Using PBEsol in VASP, I look for the biaxial strain in the (001) plane at which Li2AlNiO4 (C2/m) reaches a strain normal to the plane of 1.56 %, within 0.30 %. I can run calculations only at the following settings: -3, -1.5, +1.5 and +3 %.

I start at +1.5 % and obtain −0.87 %.

The value so far is too low. Since a crystal that is stretched in a plane usually gets thinner across it, I moved to −3 %, which gives 2.50 %.

Drawing a straight line through the last two results puts the target near −1.7 %. At −1.5 %, the nearest setting, I obtain 0.99 %.

I stop here without a hit. The target, 1.56 %, falls between the results for the adjacent settings −3 % and −1.5 %, and neither result is close enough. I record −1.5 % as the closest, with 0.99 %, and a linear estimate of about −2.1 % for the point where 1.56 % would be reached.